Here is how I searched 9 crystals of space group Cmcm for a minimum direct gap of 1.86 eV, within 0.06 eV. The runs used LAK in VASP, one candidate at a time. Below is what earlier calculations give for the formation energy of each candidate.

| candidate | formation energy (eV/atom) |
|---|---|
| TlPbI3 | -1.0149 |
| MgTi2O5 | -3.3488 |
| CaTi2PbO6 | -3.0541 |
| CsPbI3 | -1.3951 |
| MgZr2O5 | -3.5862 |
| MgSn2O5 | -2.2375 |
| BiPSe4 | -0.1064 |
| SrCaTi2O6 | -3.4874 |
| BiPS4 | -0.3455 |

Among crystals of space group Cmcm, a higher formation energy mostly goes with a smaller minimum direct gap. That guides the choice here.

I started with MgSn2O5, which gave 2.93 eV. Too high. Next was TlPbI3, with a higher formation energy of -1.0149 eV/atom. The result was 2.63 eV. The value was too high, so the next candidate needed a higher formation energy. BiPSe4 has -0.1064 eV/atom. Its result was 0.89 eV. From the last two results, a linear estimate suggests a formation energy of about -0.6129 eV/atom. So I ran BiPS4, whose formation energy of -0.3455 eV/atom is closest. That gave 1.88 eV. That matches 1.86 eV within the tolerance. This is the one. It took four runs.